Among 11 crystals of space group Pmn2_1, we look for a density of 6.7 g/cm³, within 0.2 g/cm³. Calculations with PBE in GPAW 26.7.0 handle one candidate at a time.

The following table lists the known mean atomic mass of each candidate:

\begin{tabular}{lr}
\hline
candidate & mean atomic mass (u) \\
\hline
CoAgGe2 & 78 \\
ZrPtGe2 & 108 \\
Pt2SiGe & 123 \\
ZrNiSi2 & 52 \\
TiNiSi2 & 41 \\
HfNiSi2 & 73 \\
NiPdGe2 & 78 \\
Al2NiPt & 77 \\
AlInAsP & 62 \\
TiCo2MoSi2 & 53 \\
AlNi2As & 55 \\
\hline
\end{tabular}

Earlier results for crystals of space group Pmn2_1 show a pattern. Those with a higher mean atomic mass mostly have a higher density. That helps steer the search. We start with NiPdGe2. The calculation gives 8.5 g/cm³. The result is too high. The next pick is AlNi2As, with a lower mean atomic mass of 55 u. It returns 6.7 g/cm³. It lies within the tolerance, so this is the crystal that was sought. The search took two runs.